Target Debye temperature: a search among crystals that contain arsenic

The task is to find a crystal with a Debye temperature of 235.8 K, within 8.0 K, among 8 crystals that contain arsenic. Calculations run one by one with MACE-MPA-0 in MACE 0.3.16. The table lists the mean atomic mass of all candidates, known beforehand.

<table>
<tr><th>candidate</th><th>mean atomic mass (u)</th></tr>
<tr><td>Nb2AsP (Pmm2)</td><td>72.93</td></tr>
<tr><td>SrTiNiAs2 (I-4m2)</td><td>68.80</td></tr>
<tr><td>GaIn5SbAs5 (Cm)</td><td>95.02</td></tr>
<tr><td>PbSbAsO6 (P312)</td><td>55.54</td></tr>
<tr><td>GaInAs2 (R3m)</td><td>83.60</td></tr>
<tr><td>Al3Ga2As4P (Imm2)</td><td>55.11</td></tr>
<tr><td>GaIn5As5P (Cm)</td><td>87.45</td></tr>
<tr><td>NbMoAs4 (P2/m)</td><td>81.42</td></tr>
</table>

Among crystals that contain arsenic, a higher mean atomic mass mostly goes with a lower Debye temperature. This is known from earlier results. The search uses it to pick candidates.

The search starts with NbMoAs4, which gives 421.8 K. The result is above the target. GaIn5SbAs5 has a higher mean atomic mass (95.02 u) and is tried next. It gives 218.8 K. That is too low. Next comes a crystal with a lower mean atomic mass: GaIn5As5P, at 87.45 u. It gives 237.2 K. Done. GaIn5As5P, with 237.2 K. Total: three runs.